Crystals of space group P3m1 screened for a target band gap

Task: among 10 crystals of space group P3m1, find one with a band gap of 1.2 eV ± 0.1 eV. Candidates are calculated one by one with r2SCAN+rVV10 in VASP 6.6.1. The calculations used structures previously relaxed with r2SCAN. Already available for all candidates is the mean atomic mass:

| candidate | mean atomic mass (u) |
|---|---|
| Ga2PN | 46.1 |
| Ta2VWN4 | 81.6 |
| MgZnO2 | 30.4 |
| Al2In6AsP7 | 64.7 |
| HfTiVN3 | 53.2 |
| Pt7Si2Ge2 | 142.5 |
| ZnCdSeS | 72.2 |
| Al2Ga6AsP7 | 47.8 |
| ZnCuTe2 | 96.0 |
| ScInN2 | 46.9 |

In earlier results for crystals of space group P3m1, the band gap is mostly smaller where the mean atomic mass is higher. This was taken as a guide for the search among crystals of space group P3m1.

For Al2In6AsP7, taken first, the band gap is found to be 1.4 eV. This is too high, so a crystal with a higher mean atomic mass is taken next: ZnCdSeS, with 72.2 u. It gives 1.2 eV. This matches the target within the tolerance, and the search ends with this crystal.